**Finding a crystal with a given density among crystals of space group Cm that contain sulfur**

Using SevenNet-l3i5+D3(BJ) in SevenNet, we calculate the density of 11 crystals of space group Cm that contain sulfur one at a time until we find one that reaches 5.04 g/cm³ within 0.09 g/cm³. The table below lists the mean atomic mass of every candidate, which is known in advance.

| candidate | mean atomic mass (u) |
|---|---|
| In6Te4SeS | 109 |
| In4Te5S | 113 |
| In4TeSeS2 | 91 |
| Zn8TeSeS6 | 58 |
| In6Te5S | 113 |
| Zr2Se3S | 75 |
| In6TeSe2S3 | 89 |
| Ga6SeS5 | 55 |
| KPH2SO3 | 19 |
| WMo2S6 | 63 |
| Bi2Sb2Te2SeS3 | 109 |

Our choice is guided by earlier results for crystals of space group Cm that contain sulfur, in which a higher mean atomic mass mostly went along with a higher density. The first candidate is Ga6SeS5, and the calculation gives a density of 4.13 g/cm³. To raise the result, a candidate with a higher mean atomic mass is selected: In6TeSe2S3 (89 u), giving 5.08 g/cm³. With this result inside the tolerance, we have found the crystal we were looking for.